## Crystals of two elements screened for a given refractive index

We searched 10 crystals of two elements for one with a refractive index of 1.579, within 0.080, calculating the refractive index of each candidate in turn with PBE in Quantum ESPRESSO 7.5.

Earlier calculations had given the minimum direct gap for every candidate. The values were as follows.

| candidate | structure | minimum direct gap (eV) |
|---|---|---|
| CO2 | P6_322 | 5.8 |
| Li3Sb | Fm-3m | 2.3 |
| WN2 | P6_3/mmc | 1.7 |
| ScP | zinc blende | 1.6 |
| GeO2 | R32 | 3.2 |
| SiO2 | Fd-3m | 5.4 |
| BSb | zinc blende | 2.5 |
| LiCl | rock salt | 6.3 |
| SnO2 | P3_221 | 1.9 |
| SiO2 | R32 | 5.6 |

We used a trend seen in earlier results for crystals of two elements: a larger minimum direct gap mostly went with a lower refractive index.

1. SiO2 (R32) was taken first, and its refractive index came out at 1.451.
2. Because the last result was too low, SiO2 (Fd-3m), with a smaller minimum direct gap of 5.4 eV, was calculated next and gave 1.442.
3. SiO2 (Fd-3m) did not follow the rule of thumb, and its result ended further from the target. The minimum direct gap therefore did not fully decide the outcome, and we carried on. With the result too low, we chose GeO2, whose minimum direct gap of 3.2 eV was smaller. Its calculation gave 1.581.

That result matched 1.579 within the tolerance, so the search stopped after three runs.